The goal is an electron affinity of 3.86 eV, within 0.01 eV, for SiO2 (rutile). The setting to adjust is the thickness of a film with (100) faces, and each run uses RPBE+D3 in VASP. Structures were not relaxed with the method used here but earlier, with PBEsol. The settings that can be run are 4.2, 6.3, 8.4 and 10.5 Å, and nothing in between.

At 6.3 Å, the first run gives 3.96 eV. The value is too high. One run alone does not tell the direction, so we try 10.5 Å next and get 3.81 eV.

Between 6.3 Å and 10.5 Å the target must be crossed, so we run at 8.4 Å and obtain 3.86 eV. Since this is within the tolerance, no further runs are needed. In total the search took three runs.